I sought the biaxial strain in the (0001) plane at which the minimum direct gap of GaInSe2 (P3m1) reaches 0.95 eV within 0.02 eV, using r2SCAN+D3(BJ) calculations in VASP. Calculations can be carried out only at the following settings: -0.75, 0, +0.75 and +1.5 %.

I began at +0.75 % and obtained 0.80 eV. With the result below the target and no direction yet known, I tried -0.75 % next, which gave 1.11 eV.

The last two runs, joined by a straight line, point to about +0.02 %. At 0 %, the closest available setting, I obtained 0.95 eV. The result agrees with the target within the tolerance, and the search was complete after three runs.

The runs discussed so far are summarised below, in the order in which I made them.

| strain (%) | minimum direct gap (eV) |
|---|---|
| 0.75 | 0.80 |
| -0.75 | 1.11 |
| 0 | 0.95 |